Search over pressure for a chosen lattice parameter c of ScAl3O6 (P-3m1)

The question here is which pressure brings the lattice parameter c of ScAl3O6 (P-3m1) to 11.70 Å, within 0.01 Å. I ran PBE in VASP to find it. The available runs cover 0, 4, 8 and 12 GPa and nothing in between.

I start at 4 GPa and get 11.62 Å.

With the value too low, I used what is known from physics: pressure usually shortens the lattice parameters. That pointed me to 0 GPa, and the run gave 11.70 Å.

That is close enough, so no further runs were needed.